The target is a band gap of 3.842 eV for BaTiO3 (P4mm), within 0.006 eV. The corresponding biaxial strain in the (001) plane is located by a sequence of GLLB-SC calculations in GPAW. Prior to these calculations, all structures were relaxed with PBEsol. Within the present scheme, calculations are possible exclusively at -1.5, -0.75, 0, +0.75 and +1.5 %.

Starting at 0 %, the calculation returns 3.865 eV. The value exceeds the target. Since one run does not indicate the direction of change, a second calculation is made at −0.75 %. It gives 3.891 eV. A straight line through the last two runs reaches the target at about +0.66 %. The nearest available setting, +0.75 %, gives 3.839 eV. This value meets the target of 3.842 eV within the tolerance, and no further run is needed.